### A search of crystals of space group P-3m1 for a prescribed maximum zone-centre phonon frequency without LO shift

This entry searches 9 crystals of space group P-3m1 for a maximum zone-centre phonon frequency without LO shift of 674.2 cm⁻¹, allowing a deviation of 20.0 cm⁻¹. Each candidate is calculated separately with MACE-MPA-0 in MACE 0.3.16. Earlier calculations provide the bulk modulus for every candidate. These values are given in the following table.

<table>
<tr><th>candidate</th><th>bulk modulus (GPa)</th></tr>
<tr><td>NbAlTe2</td><td>31.12</td></tr>
<tr><td>Ti8Al2C3N3</td><td>189.20</td></tr>
<tr><td>TiAl3Pt2</td><td>129.12</td></tr>
<tr><td>ZrHf3Nb2N6</td><td>276.33</td></tr>
<tr><td>Ti4Al2PC</td><td>133.89</td></tr>
<tr><td>Ba3Ru2SnO9</td><td>137.32</td></tr>
<tr><td>Fe3Co6Si2Ge</td><td>228.44</td></tr>
<tr><td>RuMoN2</td><td>299.73</td></tr>
<tr><td>AuRhSn2</td><td>100.36</td></tr>
</table>

The selection is guided by a trend found earlier for crystals of space group P-3m1: those with a higher bulk modulus tend to have a higher maximum zone-centre phonon frequency without LO shift. For Ba3Ru2SnO9, the first candidate, the calculation yields 631.7 cm⁻¹. As the result falls short of the target, the next candidate should have a higher bulk modulus. Ti8Al2C3N3, with 189.20 GPa, gives 662.3 cm⁻¹. This value agrees with the target of 674.2 cm⁻¹ within the tolerance, so this crystal is the one sought.